Searching crystals of space group R3c for a chosen minimum direct gap

We want to find, among 14 crystals of space group R3c, a crystal whose minimum direct gap is 0.98 eV, allowing 0.10 eV. The minimum direct gap is calculated for one candidate after another with PBEsol in VASP 6.6.1. For each candidate the formation energy is known from earlier calculations, and the values are as follows.

```
candidate  formation energy (eV/atom)
LaWN3                         -1.1812
NaTaS3                        -0.9487
AlInC3N6                      -0.2557
CaTiO3                        -3.2732
SrTiO3                        -3.2859
YScO3                         -3.6498
LiNbO3                        -2.6794
Na3SbS3                       -0.8751
MgTiO3                        -3.0569
CsSnF3                        -2.5097
LaBiO3                        -2.3831
LiBiO3                        -1.3095
Ag3SbS3                       -0.1312
ScInO3                        -2.6217
```

We are guided by earlier results for crystals of space group R3c, in which those with a higher formation energy mostly show a smaller minimum direct gap.

For LiNbO3, the first candidate, the minimum direct gap is 3.50 eV. Too high. The next candidate, Ag3SbS3, has a higher formation energy of -0.1312 eV/atom and gives 0.97 eV. This is the crystal we were looking for, and the search ends here.